LDA calculations in VASP 6.6.1 are used to find the pressure at which Sr2MgTeO6 (P4/mmm) has a density of 5.852 g/cm³, to within 0.010 g/cm³. The available settings are 0, 2, 4 and 6 GPa, and no runs can be made at other values.

Initial setting 0 GPa gives 5.605 g/cm³. The value so far is too low. Since pressure raises the density, the next setting is 2 GPa, which gives 5.692 g/cm³.

From a linear estimate, the target lies at about 5.7 GPa. Running the nearest setting, 6 GPa: 5.853 g/cm³. This meets the target within the tolerance, and no further runs are needed.